Search among 15 crystals of space group P4mm for a maximum zone-centre phonon frequency without LO shift of 682.2 cm⁻¹ within 20.0 cm⁻¹, calculating one candidate at a time with SevenNet-0 in SevenNet 0.13.0.

Earlier calculations give the mean nearest-neighbour distance of each candidate:

```
candidate,mean nearest-neighbour distance (Å)
Nb2Cr2CN,2.0426
Mn2Fe3Ni4Pd,2.4796
K3TaNb2O9,2.1239
SrCaZrSnO6,2.1676
EuZrS2F2,2.5100
Al2CoPtRu2,2.5122
SrCaRe2Bi4,3.0159
HfVW2N2,2.1144
TiTaCo9Mo,2.5309
SrSn2PbO6,2.1859
Ti2V2Mn2FeCo,2.4739
Fe2Co2NiPt,2.4704
Ba2SrTi3O9,2.0822
HfTiTaCo9,2.5397
ZnCrAlFe,2.5179
```

Earlier results for crystals of space group P4mm show that those with a larger mean nearest-neighbour distance mostly have a lower maximum zone-centre phonon frequency without LO shift. This guides the choice.

Beginning with K3TaNb2O9, the result is 842.0 cm⁻¹. This is too high, so a crystal with a larger mean nearest-neighbour distance is taken next: SrSn2PbO6, whose mean nearest-neighbour distance is 2.1859 Å. It gives 677.5 cm⁻¹. This crystal meets the target of 682.2 cm⁻¹ within tolerance. Search ends.